Of 14 nitrogen-doped crystals, one is sought whose substitution energy comes to 4.9 eV, within 0.2 eV. Each candidate is calculated in turn with MACE-MPA-0 in MACE.

The change in volume per atom of each candidate is known from earlier calculations and is listed below.

```
candidate   crystal structure                     defect  change in volume (%)
Sc3InB                  Pm-3m  N-doped, cell of 35 atoms                 -1.32
MnS                      R-3m  N-doped, cell of 28 atoms                 -3.96
AlGa7As8                   Pm  N-doped, cell of 32 atoms                 -3.63
SiC                       R3m  N-doped, cell of 40 atoms                 -0.46
Sc2ZrAs2S2               Pmmm  N-doped, cell of 28 atoms                  0.34
NaTlO2                   R-3m  N-doped, cell of 28 atoms                  0.18
BaSrRu2O6                Amm2  N-doped, cell of 30 atoms                  0.10
SnC                      P3m1  N-doped, cell of 24 atoms                  0.40
KTaO3        cubic perovskite  N-doped, cell of 40 atoms                  0.45
Si4Ge3C                 P-43m  N-doped, cell of 32 atoms                 -4.52
AlGa2AsP2                Imm2  N-doped, cell of 30 atoms                 -3.68
SrNb2PbO6              P4/mmm  N-doped, cell of 30 atoms                  0.15
RhIr3O8                  Cmmm  N-doped, cell of 24 atoms                  0.17
LaBO3                  P2_1/m  N-doped, cell of 30 atoms                  1.56
```

For nitrogen-doped crystals, earlier results link a larger change in volume per atom to a higher substitution energy in most cases. The choice of the next candidate follows this trend. The first candidate is N-doped AlGa2AsP2, with a substitution energy of 0.4 eV. To raise the result, a crystal with a larger change in volume per atom is taken: N-doped SrNb2PbO6 (0.15 %). Its result is 2.4 eV. The value is too low. With a larger change in volume per atom of 1.56 %, N-doped LaBO3 is next and gives 4.7 eV. This is the crystal that was looked for, and the search stops here.